Goal: find among 9 crystals of space group I-4 that contain arsenic a crystal whose elastic constant C33 is 98.7 GPa, within 2.0 GPa. Each candidate was calculated separately with PET-OMat-S in UPET 0.3.1.

From earlier calculations we had the following values of formation energy for the candidates.

| candidate | formation energy (eV/atom) |
|---|---|
| Al5AsP4 | -0.598 |
| Ga5As4P | -0.346 |
| AlGa4As5 | -0.360 |
| MgSi2GeAs4 | -0.054 |
| Zn2GeSnAs4 | -0.165 |
| Al4SbAsP2 | -0.443 |
| Be2GeSnAs4 | -0.172 |
| Cd2GePbAs4 | -0.024 |
| Hg2GeSnAs4 | 0.020 |

We used a trend from earlier results for crystals of space group I-4 that contain arsenic: those with a higher formation energy mostly have a lower elastic constant C33. The search began with Cd2GePbAs4. Its elastic constant C33 was 61.0 GPa. The result fell short of the target, so we went to AlGa4As5, whose formation energy of -0.360 eV/atom is lower. It gave 97.8 GPa. It was within the tolerance, so this crystal was the one sought and the search stopped.